Problem: determine the pressure that gives Al3BN4 (Pm) a minimum direct gap of 5.612 eV ± 0.010 eV. Method: HSE06@PBE, as run in GPAW. The structures used here come from an earlier relaxation with PBE. The admissible settings are 0, 2, 4, 6 and 8 GPa, and no values between them are computed.

The first run, at 0 GPa, gives 5.525 eV. Since the first run sat at the end of the available range and fell short of the target, the remaining candidates all lie on one side. 4 GPa is taken next and yields 5.682 eV. A linear estimate gives about 2.2 GPa. The next run uses the nearest available setting, 2 GPa, and yields 5.605 eV. Since this value is within the tolerance, no further run is needed. In total, the search took three runs.